The biaxial strain in the (100) plane at which the volume per atom of HfTi5C3N3 (Cm) attains 10.8 Å³, to within 0.1 Å³, is to be determined. For this purpose, calculations are carried out with r2SCAN using VASP. The settings open to calculation are restricted to 0, +1.2, +2.4 and +3.6 %.

The search is begun at 0 %, where 10.2 Å³ is obtained.

Because the current result is too low and stretching a crystal usually gives it more volume, the search proceeds to +2.4 %. The value found there is 10.6 Å³.

From a straight line through the two most recent results, the target is expected at about +3.6 %. At +3.6 %, the closest setting available, 10.8 Å³ is obtained.

This is within the tolerance, and the search ends.

All runs described in the preceding paragraphs are collected in the following table, in the order in which they were performed.

| strain (%) | volume per atom (Å³) |
|---|---|
| 0 | 10.2 |
| 2.4 | 10.6 |
| 3.6 | 10.8 |